To find the pressure that brings the band gap of Li2TaNbO6 (R-3) to 2.868 eV within 0.010 eV, runs with PBE in CP2K are made at several settings. Runs could be performed at 0, 2.5, 5 and 7.5 GPa and at no other settings.

At 5 GPa, the first run yields 2.888 eV.

A second run at 7.5 GPa is needed, because the value is too high and one run does not reveal which way to move. It gives 2.934 eV.

Going the other way to 0 GPa gives 2.780 eV, since the last step led away from the target.

The runs at 0 GPa and 5 GPa lie on either side of the target. At 2.5 GPa, between them, the value is 2.838 eV.

Between 2.5 GPa and 5 GPa, which are neighbours among the available settings, the target of 2.868 eV is crossed, yet both results miss the tolerance. Of these, 5 GPa comes closest at 2.888 eV. Linear interpolation places the target near 4.0 GPa.